At what biaxial strain in the (0001) plane does the in-plane stress of La4Zr3O12 (R-3) come to −1.45 GPa, within 0.30 GPa? To answer this, we carried out MACE-MPA-0 calculations with MACE 0.3.16. The setting can take only the values -1, -0.5, +0.5 and +1 %, and no other values were available for the calculations.

Starting at +1 %, we obtain 3.06 GPa.

Our value is too high. We know that more stretching needs more tensile stress, so the next setting to try is −0.5 %, and it yields −1.53 GPa.

This is within the tolerance of the target, and the search ends here.

If one interpolates between the runs, −1.45 GPa is reached exactly at roughly −0.474 %.